Calculations with SevenNet-0+D3(BJ) in SevenNet 0.13.0 are used to identify which of 12 crystals that contain oxygen reaches a bulk modulus of 108.0 GPa, within 4.0 GPa. The candidates are treated one at a time.

Each candidate's formation energy is known from earlier work of this kind and is shown in the following table.

```
candidate	structure	formation energy (eV/atom)
CdH2O2	Cm	-1.14
Bi3AsO7	P-1	-1.36
Ba2TaAlO6	Fm-3m	-3.13
LuGaO3	C2/m	-2.88
Li8GeO6	R-3	-2.02
LiBiO3	R-3	-1.31
Lu4P2O3	P-6m2	-2.50
LiTa2CuO6	R-3	-2.41
Sr2HfSnO6	C2/m	-2.97
HfSiGe2O8	C2/m	-2.41
Lu2AlGaO6	Cm	-3.02
BaSr2MgGe2O8	P-3m1	-2.61
```

Earlier results for crystals that contain oxygen show that those with a higher formation energy mostly have a lower bulk modulus, and this guides the choice among the candidates. The search starts with LiTa2CuO6, which gives 181.5 GPa. The last result lies above the target, which points to a crystal with a higher formation energy. LiBiO3, at -1.31 eV/atom, produces 71.0 GPa. Since the value is too low, the next candidate should have a lower formation energy. Li8GeO6, with -2.02 eV/atom, gives 111.4 GPa. That matches the target of 108.0 GPa, so this crystal is the one being looked for.